**Searching films that contain indium for a target electron affinity**

The question is which of 10 films that contain indium has an electron affinity of 4.0 eV, within 0.1 eV. We calculate the electron affinity one candidate at a time with r2SCAN in GPAW. The geometries were taken as relaxed with PBEsol, a different method from the one used for these results.

For each candidate, the band gap from earlier calculations is listed below.

| candidate | crystal structure | film | band gap (eV) |
|---|---|---|---|
| GaInSbP(11-20) | P3m1 | 6.3 Å | 0.89 |
| Al8In2O15(0001) | – | 11 Å, In at the surface | 2.54 |
| InCuSe2(110) | I-42d | 12.2 Å | 0.70 |
| GaInBP3(11-20) | P3m1 | 7.5 Å | 1.10 |
| GaInTe2(11-20) | R-3m | 4.2 Å | 0.60 |
| AlGaInP3(11-20) | P3m1 | 4.0 Å | 2.28 |
| RbInBr4(010) | P2_1/c | 10.8 Å | 2.86 |
| Ga2InP3(010) | Imm2 | 11.8 Å | 1.15 |
| InP(110) | zinc blende | 14.5 Å | 1.37 |
| GaInAsN(11-20) | P3m1 | 7.5 Å | 0.88 |

Within films that contain indium, the electron affinity is mostly smaller when the band gap is larger, based on earlier results. We lean on that here.

Starting with Al8In2O15(0001), we get an electron affinity of 2.2 eV. Since the value is too low, we try GaInTe2(11-20), which has a smaller band gap of 0.60 eV. Result: 4.8 eV. A linear estimate from the last two points lands at about 1.20 eV for band gap. The closest remaining candidate is Ga2InP3(010) (1.15 eV), which gives 4.4 eV. Since the value is too high, we try InP(110), which has a larger band gap of 1.37 eV. Result: 4.0 eV. That matches the target of 4.0 eV, and the search ends with this crystal.